Find, with PBE in the unnamed code, the share of Sr replaced by Ba that gives SrSnO3 (I4/mcm) a density of 6.9 g/cm³ within 0.1 g/cm³. Runs are possible only at 0, 25, 75 and 100 %.

At 25 %: 6.4 g/cm³. The value falls short of the target. A second run at 0 %, to find the direction, gives 6.2 g/cm³. Wrong direction, so the next run goes to the other side, at 100 %: 6.9 g/cm³. The result is close enough to 6.9 g/cm³, so the search is complete after three runs.